Which of 13 crystals of space group Pm has a mean nearest-neighbour distance of 1.8718 Å, within 0.0300 Å? The mean nearest-neighbour distance is calculated with r2SCAN in the unnamed plane-wave code, one candidate at a time.

The mean atomic mass of each candidate is already known. The table lists it.

| candidate | mean atomic mass (u) |
|---|---|
| TaNbW2Se8 | 106.1 |
| Li6AsPO8 | 17.2 |
| NiPt3Si4 | 94.5 |
| ScAlB2N4 | 18.7 |
| GaIn2BSb4 | 99.7 |
| GaIn3As2P2 | 78.2 |
| Ni2Pt2SiGe3 | 94.2 |
| HfTi7Si8 | 46.1 |
| HfTi2TaO8 | 48.6 |
| Pt4Si3Ge | 117.2 |
| ZrTi3O8 | 30.2 |
| Gd3YSc4O12 | 46.6 |
| Al4Ga2In2As5N3 | 55.9 |

Earlier results for crystals of space group Pm show that those with a higher mean atomic mass mostly have a larger mean nearest-neighbour distance. This guides the choice of candidate. The search begins with ScAlB2N4, which gives a mean nearest-neighbour distance of 1.6786 Å. This lies below the target. We therefore try HfTi7Si8, whose mean atomic mass is higher, at 46.1 u. Its result is 2.4879 Å. From the last two results, a linear estimate gives a mean atomic mass of about 25.2 u. Among the remaining crystals, ZrTi3O8 is nearest, at 30.2 u. The calculation gives 1.8570 Å. The crystal matches the target within the tolerance. The search ends.